The aim is to locate the biaxial strain in the (0001) plane for which the mean nearest-neighbour distance of Si2GeSnC2 (P3m1) comes to 1.9882 Å within 0.0008 Å, using PET-MAD-S 1.6 in UPET. The calculations can only be done at 0, +1.2, +2.4 and +3.6 %, not at values in between.

Starting at 0 %, the calculation yields 1.9860 Å. The value so far is too low, and since stretching a crystal usually moves its atoms apart, the next setting to try is +2.4 %, which gives 1.9942 Å. A linear estimate from the last two results points to roughly +0.6 %. Running at +1.2 %, the nearest setting to that, gives 1.9901 Å. The search ends without a match. Between 0 % and +1.2 %, two adjacent settings, the result passes through 1.9882 Å, but neither falls within the tolerance. The nearer of the two is +1.2 %, giving 1.9901 Å, and a linear estimate places the target near +0.6 %.